We want the biaxial strain in the (110) plane at which In2CdO4 (spinel) has a density of 6.743 g/cm³, within 0.010 g/cm³. To find it, runs are made with PBE in Quantum ESPRESSO. A run may be requested at -3, -2, -1 and 0 %, but not at any other setting.

Starting at -2 %, we obtain 6.807 g/cm³. So far the result is too high. Given that stretching a crystal usually lowers its density, the setting on the side indicated is -1 %, and it yields 6.737 g/cm³. This is within the tolerance of the target, and the search is complete. An interpolation between the runs puts the point of exactly 6.743 g/cm³ at roughly -1.09 %.